Controlling the transverse strain of MgCd2Te3 (P3m1) through the strain along [11-20] under uniaxial stress

To determine the strain along [11-20] under uniaxial stress at which MgCd2Te3 (P3m1) attains a transverse strain of −0.4 %, within 0.1 %, a series of MACE-MPA-0 calculations was carried out in MACE 0.3.16. Calculations are available only at -2.4, -1.2, +1.2 and +2.4 %, so the search is confined to these settings.

The value obtained at −2.4 %, the starting point, is 0.8 %. It is known that a crystal that is stretched in one direction usually shrinks across it. As the result so far was too high, the search continued with +1.2 %, yielding −0.4 %. This is close enough to the target of −0.4 %, and the search ended after two runs.